Calculations with HSE06@PBE in GPAW 26.7.0 are used to find, among 17 crystals of four elements, a crystal whose minimum direct gap equals 1.5 eV to within 0.2 eV. Only one candidate is calculated at a time. The geometries were not relaxed in these calculations but had been optimized earlier with PBEsol.

The table below summarizes the mean atomic mass of each candidate, which does not need to be calculated.

| candidate | structure | mean atomic mass (u) |
|---|---|---|
| AlHgBiTe4 | I-4 | 135.3 |
| Si2GePbO8 | C2 | 38.7 |
| Zr2AuRhSn2 | R3m | 120.0 |
| Rb2AlInSe4 | I-42m | 78.6 |
| MgZnAs2O7 | C2 | 32.0 |
| Al2Ga4AsP5 | Cm | 46.9 |
| Ga2B2PN3 | P3m1 | 29.3 |
| YGa4BN6 | P3m1 | 38.6 |
| Na2BeSiO4 | Pc | 18.4 |
| BaHg2Si2S7 | Pc | 68.3 |
| MgCdSn2O6 | Pmn2_1 | 47.0 |
| CaMgGe2O6 | R-3 | 30.6 |
| CsLaAu4O8 | I-4 | 84.8 |
| Li3AuH4O4 | Cm | 23.8 |
| ZrHfPb2O6 | P4mm | 78.0 |
| BaLa2ZrO6 | P2_1/c | 60.2 |
| TaAlGe2O6 | Fm-3m | 44.9 |

The choice of the next candidate was guided by earlier results for crystals of four elements, according to which the minimum direct gap mostly falls as the mean atomic mass rises. The calculation for CaMgGe2O6, chosen as the first candidate, gives 5.7 eV. This result is too high, so a crystal with a higher mean atomic mass is taken next: AlHgBiTe4, with a mean atomic mass of 135.3 u. It gives 1.3 eV. This is within the tolerance of the target, 1.5 eV, and this crystal is therefore identified as the one sought. The search ended after two runs.